The aim here is to find the biaxial strain in the (001) plane at which ScPO4 (I4_1/amd) has a birefringence of 0.1329, give or take 0.0010. Each run uses PBEsol in VASP 6.6.1. Runs can be done only at -1, -0.5, 0, +0.5 and +1 %, and at no other settings.

The first run, at -1 %, gives 0.1269.

Run one used an extreme setting, and its value was too low. That leaves settings on one side only, and 0 % comes next, giving 0.1398.

The last two runs, joined by a straight line, suggest about -0.53 %. At -0.5 %, the nearest setting on offer, the result is 0.1333.

This is close enough to 0.1329, and the search ends.